Finding the pressure that gives In3BP4 (P-43m) a chosen volume per atom

The question is which pressure brings the volume per atom of In3BP4 (P-43m) to 21.23 Å³, within 0.02 Å³. Calculations with PBEsol in SIESTA 5.4.2 answer it. The available settings are 0, 0.5, 1, 1.5 and 2 GPa. No others can be run.

The first run, at 0 GPa, gives 21.49 Å³. The value so far is too high. It is known that pressure lowers the volume per atom. This points to 0.5 GPa. The run there gave 21.36 Å³. Fitting a straight line to the last two points puts the target at about 1.00 GPa. The run at 1 GPa, the nearest option, gives 21.23 Å³. The result lies within the tolerance. No further runs are needed.